At which biaxial strain in the (0001) plane does the volume per atom of Ga2GeTe4 (R3m) reach 26.9 Å³, within 0.1 Å³? Calculations with rev-vdW-DF2 in VASP answer this. Calculations are available only at -0.8, 0, +0.8 and +1.6 %.

Starting at 0 % gives 27.1 Å³. So far the value is too high, and stretching a crystal usually gives it more volume. This points to -0.8 %, which gives 26.9 Å³. This meets the target within the tolerance, and no further runs are needed.